Which of 14 crystals that contain copper has a Young's modulus of 143 GPa, within 3 GPa? The Young's modulus is calculated for one candidate at a time with EAM in LAMMPS.

The table below lists the mean nearest-neighbour distance of each candidate, taken from earlier calculations.

```
candidate  structure  mean nearest-neighbour distance (Å)
NiCu7           Cmmm                                2.541
Cu3Ag2Pt          Cm                                2.667
Al3Cu4Ag3       P3m1                                2.690
Cu3Pt2          R-3m                                2.582
CoCu            Amm2                                2.507
CoNi2Cu3        Pmmm                                2.495
Co9Cu           Amm2                                2.498
CoNiCu2         P4mm                                2.502
Co5Cu2Ag          Pm                                2.537
Al5Cu           Pmmn                                2.685
CoCu            R-3m                                2.523
Cu3Pd2          R-3m                                2.599
FeNi2Cu          R3m                                2.502
ZrTiCu2       P4/mmm                                2.688
```

Guiding the choice is a trend seen in earlier results for crystals that contain copper: a larger mean nearest-neighbour distance mostly goes with a lower Young's modulus.

The first candidate is CoNi2Cu3, with a Young's modulus of 171 GPa. The next candidate, Cu3Pt2, has a larger mean nearest-neighbour distance (2.582 Å), as the last result was too high. It gives 122 GPa. Linear estimate from the last two results: a mean nearest-neighbour distance of about 2.545 Å. Nearest among those left is NiCu7 with 2.541 Å. Its result is 144 GPa. That is close enough to 143 GPa, so the search stops after three runs.